Finding the biaxial strain in the (0001) plane that gives Si3Ge5 (P3m1) a set maximum zone-centre phonon frequency without LO shift

We look for the biaxial strain in the (0001) plane that brings the maximum zone-centre phonon frequency without LO shift of Si3Ge5 (P3m1) to 320.6 cm⁻¹, to within 0.7 cm⁻¹, with GFN1-xTB calculations run in tblite 0.8.0. You can run the calculation at 0, +0.5, +1 and +1.5 %, but at no other setting.

We start at 0 % and obtain 331.6 cm⁻¹. The first run used an end setting of the range and its result was too high, so only settings on one side remain. The next is +0.5 %, which gives 325.6 cm⁻¹. From a straight line through the last two points, the target lies at about +0.92 %. At +1 %, the nearest available setting, the run gives 320.1 cm⁻¹. That meets the target 320.6 cm⁻¹ within the tolerance. Search complete after three runs.